Sought: the strain along [0001] under uniaxial stress that gives CdS (wurtzite) a uniaxial stress of 1.8 GPa, within 0.3 GPa. All runs were made with Stillinger-Weber in LAMMPS. No settings other than -2.4, -1.2, +1.2 and +2.4 % were considered in the calculations.

The first run, at -1.2 %, gives -1.3 GPa.

The next run used +1.2 %, which gave 1.3 GPa. This setting was chosen on the side indicated by physics, since more stretching needs more tensile stress and the preceding value was too low.

Since the target was approached but not reached, the setting is moved further, to +2.4 %. This gives 2.6 GPa.

The closest result, 1.3 GPa, was obtained with +1.2 %, but it lies outside the tolerance, as does the result for the other neighbouring setting. Of the two settings, +1.2 % and +2.4 %, neither reaches 1.8 GPa, which lies between their results. Linear interpolation gives about +1.7 %.